Runs with PBEsol in VASP 6.6.1 are used to pin down the strain along [0001] under uniaxial stress at which the volume per atom of AlFeBi2O6 (R3) equals 11.62 Å³, to within 0.02 Å³. Runs can only be done at -3, -1.5, 0, +1.5 and +3 %. Nothing in between is available.

Starting at 0 %, the result is 11.73 Å³.

-1.5 % was chosen next because stretching a crystal usually gives it more volume and the last value was too high. It comes out at 11.61 Å³. Inside the tolerance, so no further runs are needed. Two runs in all.